The target is a minimum direct gap of 3.120 eV for H4SeC7 (Pbca), with an accepted deviation of 0.030 eV. The required pressure is found from a series of HSE06+D3 calculations in VASP. Runs are restricted to the settings 0, 1, 2 and 4 GPa.

A first calculation at 0 GPa yields 3.433 eV. Because the first run was placed at the end of the available range and its value was too high, the search is restricted to the settings on one side. The next run uses 1 GPa, and 3.248 eV is obtained. A linear estimate places the target at about 1.7 GPa. Since 2 GPa is the nearest setting available, the next run is made there, with a result of 3.109 eV. This is within the tolerance around the target of 3.120 eV, and the search is ended after three runs.